Target for this search: a maximum zone-centre phonon frequency without LO shift of 482.0 cm⁻¹ for SiGe (Pmma), within 2.0 cm⁻¹, set by choosing the biaxial strain in the (010) plane. The runs are done with PBE in CP2K. We can run the calculations at -3, -2, -1 and 0 %, and at no other settings.

The first run, at -2 %, gives 495.7 cm⁻¹. As the value is above the target and the direction is not yet known, a run at 0 % follows. The result is 470.3 cm⁻¹. Next, -1 % is chosen as the setting nearest to -0.9 %, where a straight line through the last two runs meets the target. It gives 483.4 cm⁻¹. After three runs, -1 % gives 483.4 cm⁻¹, which is close enough to 482.0 cm⁻¹.